Problem: find the biaxial strain in the (010) plane for which the density of Si5Ge2SnC4 (Cm) equals 4.23 g/cm³ within a tolerance of 0.01 g/cm³. Calculations use r2SCAN in VASP 6.6.1. Consider only 0, +0.75, +1.5 and +2.25 %, since runs at any other setting are not possible here.

Start with 0 %. The result is 4.36 g/cm³. With the value too high, the next setting is chosen on the side indicated by the fact that stretching a crystal usually lowers its density. This is +0.75 %, and the result is 4.31 g/cm³. A straight line through the last two runs reaches the target at about +1.95 %. The nearest available setting is +2.25 %, which gives 4.23 g/cm³. This lies within the tolerance, and the search ends.